At which biaxial strain in the (0001) plane does the minimum direct gap of ScGaCu2O4 (P-3m1) reach 1.658 eV, within 0.020 eV? Calculations with PBEsol in VASP are used to find out. Calculations are available only at -3, -1.5, 0, +1.5 and +3 %.

Run one is made at −3 % and gives 1.734 eV.

A value too high at the extreme setting leaves settings on one side only. Of these, 0 % comes next. Its result is 1.532 eV.

A linear estimate from the last two results puts the target near −1.9 %. The closest setting available, −1.5 %, gives 1.646 eV.

This is within the tolerance, and the search ends.